To find the strain along [110] under uniaxial stress that gives GaAlN2 (P4/mmm) a static permittivity of 30.72 within 0.08, I ran a series of PBE+D3(BJ) calculations with the unnamed plane-wave code. Only a fixed set of settings could be run, namely -0.5, 0, +0.5 and +1 %.

The first run, at 0 %, gave 30.23.

The result lay below the target, and with only one run the direction was unclear. A run at -0.5 % gave 30.08.

Moving in that direction increased the distance from the target, so the next setting was +0.5 %, on the other side. It gave 30.73.

With this value inside the tolerance, I ended the search, having made three runs.

Between the runs, the value of 30.72 would be met exactly at roughly +0.490 %.